## Screening crystals that contain potassium for a target mean nearest-neighbour distance

Which of 12 crystals that contain potassium has a mean nearest-neighbour distance of 1.7921 Å, within 0.0300 Å? We calculate the mean nearest-neighbour distance one candidate at a time with optB88-vdW in CP2K.

Already known for all candidates is the mean atomic mass, shown below.

| candidate | mean atomic mass (u) |
|---|---|
| K2PtC2 (P-3m1) | 59.46 |
| K2PdSe2 (Immm) | 68.51 |
| CsKHCl (P4mm) | 52.12 |
| K2PdO2 (Immm) | 43.32 |
| K2PdS2 (Immm) | 49.75 |
| KNbCl6 (I-4m2) | 43.09 |
| KLaTi2O6 (P4/mmm) | 36.97 |
| KAuCl4 (P2_1/c) | 62.98 |
| K3NaS2O8 (P-3m1) | 23.74 |
| KBrF4 (I4/mcm) | 32.50 |
| KF (rock salt) | 29.05 |
| KCaBi (P4/nmm) | 96.05 |

Among crystals that contain potassium, a higher mean atomic mass has mostly gone with a larger mean nearest-neighbour distance in earlier results, and this guides the search.

First, K2PdSe2 is calculated: 2.8605 Å. The result exceeds the target. Next is K3NaS2O8, with a lower mean atomic mass of 23.74 u, which yields 1.8118 Å. This is the crystal sought, found after two runs.